**Locating the biaxial strain in the (001) plane at which KCl (rock salt) attains a given band gap**

The biaxial strain in the (001) plane at which the band gap of KCl (rock salt) attains 5.136 eV, within 0.010 eV, was located by means of WC calculations in FLEUR MaX-R8.1. Prior to these calculations, all structures were relaxed with PBE. Runs are available at -3.6, -2.4, -1.2 and 0 % and at no other settings.

We began at 0 %, which yielded 5.002 eV. The result at the limiting setting was too low, which left a single direction open for the search. The value obtained with −1.2 % was 5.053 eV.

A straight line through the last two points reaches the target at about −3.2 %. The nearest available setting is −3.6 %, which gave 5.155 eV. Since the target falls between the values obtained at −3.6 % and −1.2 %, we chose −2.4 %, which lies between them, and obtained 5.105 eV. Although the target of 5.136 eV is bracketed by the results for −3.6 % and −2.4 %, two neighbouring settings, neither lies within the tolerance, so the search stops without a match. The closest result is 5.155 eV, obtained with −3.6 %. Interpolating linearly, the target would be reached at roughly −3.1 %.